The question: which of 11 crystals of space group Cmmm has a density of 5.54 g/cm³, within 0.20 g/cm³? The density is calculated with r2SCAN in the unnamed code, for one candidate at a time. We start from the mean atomic mass, which is known for all candidates:

```
candidate    mean atomic mass (u)
ZrTi2O                         51
Ti3NbO8                        30
Sr3Ca3V4O14                    34
Sc4AlInN6                      34
LaWO4                          64
ZrHf3O8                        63
ZrTi2N                         50
GaIn                           92
Hf3NbO8                        63
AlGa4InN6                      42
ZrTi2C                         50
```

Earlier results for crystals of space group Cmmm show a pattern. Those with a higher mean atomic mass mostly have a higher density. This guides our choice. Our first choice is GaIn. The calculation gives 6.90 g/cm³. Too high. The next candidate should have a lower mean atomic mass. We take LaWO4 (64 u), which gives 7.41 g/cm³. The result for LaWO4 moved away from the target, against the rule of thumb. So the mean atomic mass is not all that counts. We carry on. A lower mean atomic mass should bring the value down. So we try ZrTi2N, at 50 u. The result is 5.51 g/cm³. That matches 5.54 g/cm³. The search ends after three runs.